Here the search runs over crystals, not settings: 11 crystals of space group P4/nmm that contain carbon, each calculated in turn with PBE in VASP 6.6.1, until one has a density of 12.5 g/cm³ within 0.3 g/cm³.

This table lists the known mean atomic mass of each candidate.

| candidate | mean atomic mass (u) |
|---|---|
| CoBiC | 93 |
| Ta2C | 125 |
| CaSbC | 58 |
| AuCF | 76 |
| WC | 98 |
| NaYC | 41 |
| BeSnC | 47 |
| PdSiC | 49 |
| GaC2 | 31 |
| NbC2 | 39 |
| Ti4RuC | 51 |

Among crystals of space group P4/nmm that contain carbon, a higher mean atomic mass mostly goes with a higher density, according to earlier results. This helps us choose. Starting with CaSbC, we get a density of 4.8 g/cm³. That is too low, so the next crystal should have a higher mean atomic mass: Ta2C, with 125 u. It gives 15.3 g/cm³. Fitting a straight line to the last two points suggests a mean atomic mass of about 107 u. The candidate closest to that is WC (98 u): 12.5 g/cm³. That matches 12.5 g/cm³ closely enough, and we have found our crystal.